The biaxial strain in the (001) plane required for a target volume per atom in Al7GaAs8 (P-4m2)

To locate the biaxial strain in the (001) plane that brings the volume per atom of Al7GaAs8 (P-4m2) to 23.442 Å³ (tolerance 0.030 Å³), we carried out a series of PBEsol calculations with the unnamed code. Calculations are available only at the following settings: 0, +1, +2 and +3 %.

The first setting, +1 %, gives a value of 23.046 Å³. Because stretching a crystal usually gives it more volume, a value that is too low indicates on which side the target lies. The next run was therefore made at +2 % and yielded 23.258 Å³. From a linear estimate based on the last two runs, the target should be reached near +2.9 %. The run at +3 %, the nearest available setting, gives 23.458 Å³. The result is within the tolerance, so no further runs were required.